## Search over strain along [11-20] under uniaxial stress for a chosen band gap in KNbO3 (R3m)

The aim is to find the strain along [11-20] under uniaxial stress at which the band gap of KNbO3 (R3m) reaches 2.00 eV, to within 0.03 eV. The band gap is calculated with LDA in ABINIT 10.8.3. All crystal structures were relaxed beforehand with PBE. Calculations are available only at the following settings: -2.4, -1.6, -0.8 and 0 %.

Starting at 0 %, the result is 2.39 eV. The first run was made at a setting at one end of the range, and its value was too high, so only settings on one side remain. The next run therefore uses -0.8 %, which gives 2.19 eV.

On a straight line through the two latest runs, the target falls at about -1.56 %. At -1.6 %, the nearest setting, the value is 2.00 eV. This value is acceptable, being within the tolerance, and the search concludes with three runs in all.